### Determination of the share of Se replaced by S at which Ge3Sb2Te3Se3 (Cm) attains a prescribed lattice parameter c

Runs at different values of the share of Se replaced by S were performed with PET-MAD-S 1.6 in UPET in order to bring the lattice parameter c of Ge3Sb2Te3Se3 (Cm) to 8.9279 Å, within 0.0050 Å. Runs can be carried out at 0, 33.3, 66.7 and 100 % and at no other settings.

Starting at 0 %, the calculation yields 8.8207 Å. A value that was too low was obtained at the extreme setting used first, so that only one side of the range was left to be searched. The calculation with 66.7 % gave 8.8853 Å. The previous step went in the right direction but not far enough. The next calculation is therefore performed further on, at 100 %, and gives 8.9306 Å. This is within the tolerance of the target, 8.9279 Å, and the search was ended after three runs. Interpolating between the results, a value of exactly 8.9279 Å corresponds to a setting of approximately 98.0 %.